For GaSe (R3m), the aim is a minimum direct gap of 1.20 eV, within 0.05 eV, by adjusting the number of layers. Each run is calculated with rev-vdW-DF2 in VASP. Calculations are available only at 1, 2, 3 and 4 layers.

The first run, at 4 layers, gives 1.04 eV.

The first run, at the extreme end of the available settings, gives a value below the target, so only the settings on one side remain. The next is 2 layers, which gives 1.43 eV.

The results at 2 layers and 4 layers bracket the target. A run at 3 layers, between the two, gives 1.17 eV.

The search thus ends after three runs, the target of 1.20 eV being met within the tolerance.

In order of execution, the runs are as follows.

```
layers,minimum direct gap (eV)
4,1.04
2,1.43
3,1.17
```